Selection by effective hole mass among crystals that contain barium

Among 11 crystals that contain barium, one with an effective hole mass of 1.5 mₑ, within 0.1 mₑ, is sought. The effective hole mass is calculated for one candidate at a time at the r2SCAN level with GPAW 26.7.0. Earlier calculations provide the band gap of every candidate, and these values are collected below.

| candidate | structure | band gap (eV) |
|---|---|---|
| Ba2ZrHfO6 | Fm-3m | 3.9 |
| BaBe2As2 | I4/mmm | 0.4 |
| BaSr2Ti3O9 | P-3m1 | 2.2 |
| Ba2AgSb | Heusler | 0.4 |
| Ba2SrSn3O9 | P-3m1 | 1.8 |
| BaSrHgP2 | Cmc2_1 | 0.7 |
| Ba3ZrTi2O9 | P4/mmm | 2.2 |
| Ba2TaBiO6 | Fm-3m | 3.0 |
| BaGe2O5 | P-1 | 2.9 |
| Ba2Bi2O5 | P2_1/c | 2.3 |
| Ba4NbInO8 | C2/m | 2.9 |

Candidates are selected on the basis that, for crystals that contain barium, earlier results mostly link a larger band gap with a larger effective hole mass.

1. BaSr2Ti3O9 is calculated first and gives 1.2 mₑ.
2. As the result is too low, BaGe2O5 is calculated next, its band gap of 2.9 eV being larger. It yields 2.5 mₑ.
3. The target is estimated at a band gap of about 2.4 eV by a straight line through the last two points, and Ba2Bi2O5, with 2.3 eV, is the closest remaining choice. It gives 1.4 mₑ.

This result is within the tolerance, so this crystal was identified as the one sought.